The Debye temperature of Si (diamond) should come to 516 K, within 10 K. The share of Si replaced by Ge that achieves this is sought with PET-OMat-S in UPET. At 0, 25, 62.5, 75 and 100 % a run is possible, and at no other setting.

At 75 %, the first result is 381 K.

Too low so far. With a single point the direction is unknown, so 100 % is tried next, giving 328 K.

Drawing a straight line through the last two results puts the target at about 11 %. The run at 0 %, the nearest setting, gives 617 K.

The last two results, joined by a straight line, point to about 35 %. At 25 %, the closest setting, the value is 514 K.

This lies within the tolerance. Done in four runs.